The aim is the pressure that brings the minimum direct gap of Sr2TiSnO6 (Fm-3m) to 3.244 eV, within 0.007 eV. Calculations with PBE in Quantum ESPRESSO answer this. Calculations are available only at 0, 1.5, 3, 4.5 and 6 GPa.

The calculation at 0 GPa comes first and gives 3.103 eV. With the first run at an end of the range and its value too low, the remaining candidates all lie on one side. 3 GPa comes next and yields 3.178 eV. From a straight line through the last two results, the target lies at about 5.6 GPa. We run at 6 GPa, the nearest setting available, and obtain 3.247 eV. This is within tolerance of the target, and the search ends.

For reference, the complete sequence of runs is tabulated below.

| pressure (GPa) | minimum direct gap (eV) |
|---|---|
| 0 | 3.103 |
| 3 | 3.178 |
| 6 | 3.247 |